Which of 15 crystals that contain molybdenum has an effective hole mass of 1.064 mₑ, within 0.010 mₑ? The effective hole mass is calculated for one candidate at a time with LDA in GPAW. Structures had previously been relaxed with r2SCAN+D3(BJ). The table lists the minimum direct gap of each candidate as obtained in earlier calculations.

| candidate | structure | minimum direct gap (eV) |
|---|---|---|
| W3MoTeS7 | Cm | 1.51 |
| Mo4TeSe4S3 | P3m1 | 0.66 |
| WMo3S8 | Cm | 1.48 |
| W2Mo2TeSe7 | Pm | 1.11 |
| Mo2TeSe2S | Pm | 0.96 |
| WMoSe2S2 | Cm | 1.31 |
| MoSe2 | R3m | 1.45 |
| WMoTeS3 | Pm | 1.49 |
| Mo2TeSeS2 | P3m1 | 1.18 |
| W2MoSe2S4 | Cm | 1.32 |
| WMoSe4 | Pmma | 1.16 |
| MoSeS | P6_3mc | 1.51 |
| Mo2Se3S | P3m1 | 1.11 |
| Mo4Se5S3 | Cm | 1.39 |
| MoS2 | P6_3/mmc | 1.63 |

The choice is guided by earlier results for crystals that contain molybdenum, in which the effective hole mass is mostly smaller where the minimum direct gap is larger. WMoTeS3 is taken first and gives 0.944 mₑ. To raise the result, Mo2TeSeS2, with a smaller minimum direct gap of 1.18 eV, is calculated next: 1.057 mₑ. This crystal meets the criterion, and the search concludes after two runs.